The task is to find the strain along [010] under uniaxial stress at which the volume per atom of MgZnO2 (Pmn2_1) reaches 12.92 Å³, within 0.01 Å³, using PBE calculations in VASP. Runs are possible at 0, +1, +2 and +3 % only, so the answer has to be one of these settings.

The search begins at +2 %, with a result of 12.89 Å³.

It is known that stretching a crystal usually gives it more volume. With the current value too low, this points to +3 %, and the result there is 12.92 Å³. With this value inside the tolerance, the search stops after two runs.